Locating a target mean nearest-neighbour distance among crystals of space group P4mm that contain sulfur

Calculations with rev-vdW-DF2 in VASP are made for one candidate at a time, to find which of 10 crystals of space group P4mm that contain sulfur has a mean nearest-neighbour distance of 2.322 Å within 0.010 Å. The table below gives the mean atomic mass, which is known beforehand for each candidate.

| candidate | mean atomic mass (u) |
|---|---|
| BeSnS2 | 47.96 |
| CaZnSn2S4 | 58.89 |
| ZnPbS2 | 84.17 |
| CoBiS3 | 72.82 |
| Mg2Zn2Te2SeS | 68.20 |
| ZnGeS2 | 50.53 |
| ZnSnS2 | 62.05 |
| MgTiS3 | 33.67 |
| SnPb3S4 | 108.57 |
| Hf2Si2SeS | 87.36 |

Among crystals of space group P4mm that contain sulfur, a larger mean nearest-neighbour distance is mostly seen where the mean atomic mass is higher, according to earlier results. This guides the selection. The first candidate is ZnSnS2, for which a mean nearest-neighbour distance of 2.510 Å is obtained. Since the target has been exceeded, MgTiS3 is chosen for its lower mean atomic mass of 33.67 u, and it gives 2.327 Å. The crystal sought is thus found after two runs.